Finding the strain along [001] under uniaxial stress that gives GaAl3N4 (P-4m2) a chosen longitudinal speed of sound

The question is which strain along [001] under uniaxial stress brings the longitudinal speed of sound of GaAl3N4 (P-4m2) to 9.319 km/s, within 0.004 km/s. Runs with PBEsol in Quantum ESPRESSO are used to find it. The calculations are available only at the following settings: 0, +1, +2 and +3 %.

Starting at 0 %, the calculation returns 9.371 km/s.

The first run was made at an extreme setting. Its result was too high. This left only the settings on one side as candidates. The next choice was +2 %, which gave 9.317 km/s.

The result meets the target of 9.319 km/s within the tolerance. No further run is needed, and the search ends after two runs.